At which pressure does the lattice parameter a of FeCo3Ge (Cmcm) reach 3.95 Å, within 0.01 Å? Calculations with SevenNet-l3i5 in SevenNet answer this. The accessible settings are limited to 0, 2, 4 and 6 GPa.

At 2 GPa, the first result is 3.99 Å. With the value too high and given that pressure usually shortens the lattice parameters, the next run uses 4 GPa. It gives 3.97 Å.

A straight line through the last two runs reaches the target at about 6.0 GPa. The nearest available setting, 6 GPa, gives 3.95 Å. The target 3.95 Å is met within the tolerance, which ends the search after three runs.